Which of these 12 crystals that contain lead has a maximum zone-centre phonon frequency without LO shift of 1006.8 cm⁻¹, to within 30.0 cm⁻¹? To find out, we calculate the maximum zone-centre phonon frequency without LO shift for one candidate at a time, using PET-OMAD-S in UPET. The table below lists the mean nearest-neighbour distance of each candidate, known from earlier calculations.

| candidate | structure | mean nearest-neighbour distance (Å) |
|---|---|---|
| Ge2SnPb2C | I-4m2 | 2.506 |
| Si2PbN4 | P2_1/m | 1.786 |
| NbCoPb | half-Heusler | 2.592 |
| Pb3BiN | Pm-3m | 2.730 |
| PbBi2Te4 | I-4m2 | 3.104 |
| Au3Pb | Cu3Au type | 3.026 |
| Pb2SeS | P4/mmm | 3.004 |
| YPb3 | Cu3Au type | 3.400 |
| Sc2PbTe4 | Pnma | 2.921 |
| CdPbSe2 | P4/mmm | 2.942 |
| La2ZnAg4Pb | R-3m | 2.901 |
| Si4GePbN8 | R3m | 1.886 |

Earlier calculations on crystals that contain lead show a trend that guides our choice: crystals of this kind with a larger mean nearest-neighbour distance mostly have a lower maximum zone-centre phonon frequency without LO shift.

Our first choice is Si4GePbN8, and the calculation gives 858.4 cm⁻¹. Too low, so next comes Si2PbN4 with a smaller mean nearest-neighbour distance of 1.786 Å, giving 995.1 cm⁻¹. That is within the tolerance, which means we have found the crystal we wanted.